This entry searches 11 crystals of three elements for a minimum direct gap of 1.074 eV, within 0.100 eV. Each candidate is calculated in turn with r2SCAN in GPAW. All calculations start from structures that had been relaxed with r2SCAN+rVV10.

For all candidates, the mean atomic mass is known in advance. It is listed here.

\begin{tabular}{lrr}
\hline
candidate & structure & mean atomic mass (u) \\
\hline
Ge2Bi2Se5 & P-3m1 & 106.45 \\
GaBN2 & Aem2 & 27.14 \\
Ge4Te3Se & Pm & 94.04 \\
ZnGe2H6 & P2\_1/c & 24.08 \\
GaBN2 & P-62m & 27.14 \\
Ge4TeSe3 & P2\_1/m & 81.88 \\
TiPt2S6 & P-31m & 70.04 \\
SnPbF4 & C222\_1 & 66.98 \\
ZnSnO2 & P4mm & 54.02 \\
SnPS3 & R-3 & 49.17 \\
WMo3Te8 & Pmm2 & 124.37 \\
\hline
\end{tabular}

The choice is guided by earlier results for crystals of three elements. In these, a higher mean atomic mass mostly comes with a smaller minimum direct gap. Starting with ZnSnO2 gives 2.140 eV. Too high. Ge4TeSe3 is chosen next for its higher mean atomic mass of 81.88 u. The result is 0.882 eV. The last two points, joined by a straight line, reach the target near a mean atomic mass of 77.63 u. TiPt2S6 is the nearest candidate left (70.04 u). It gives 1.036 eV. The crystal meets the target. No further candidates are needed.